The aim is an ionisation energy of 4.6 eV (within 0.1 eV) among 8 films with (11-20) faces. PBE+D3(BJ) calculations in SIESTA treat one candidate at a time. Prior to these calculations, the geometries were relaxed using r2SCAN.

Earlier calculations give the band gap of each candidate, as listed below.

```
candidate	crystal structure	film	band gap (eV)
In3AsP2(11-20)	P3m1	8.5 Å	1.3
InB3Sb2P2(11-20)	R3m	7.4 Å	0.6
CsCd4P3(11-20)	R-3m	4.3 Å	1.3
CaClF(11-20)	P6_3/mmc	5.9 Å	5.2
Al2AsP(11-20)	R3m	7.9 Å	1.3
CaSb2O6(11-20)	P-31m	5.3 Å	2.3
GaAlAs2(11-20)	R3m	12.2 Å	1.0
CaAgAs(11-20)	P6_3/mmc	8.8 Å	0.4
```

Within films with (11-20) faces, previous results link a larger band gap mostly to a higher ionisation energy. The next candidate is chosen with this in mind.

The calculation for In3AsP2(11-20) comes first and returns 5.0 eV.

A smaller band gap is needed, and InB3Sb2P2(11-20) (0.6 eV) is calculated next, returning 4.9 eV.

Since the value is too high, CaAgAs(11-20) is tried next, having a smaller band gap of 0.4 eV. It yields 3.7 eV.

The search concluded without a match. Based on the results obtained and the rule guiding the selection, the desired crystal should have a band gap between 0.4 eV and 0.6 eV, yet none of the remaining untried candidates falls within this range. The closest computed value, 4.9 eV, was found for InB3Sb2P2(11-20).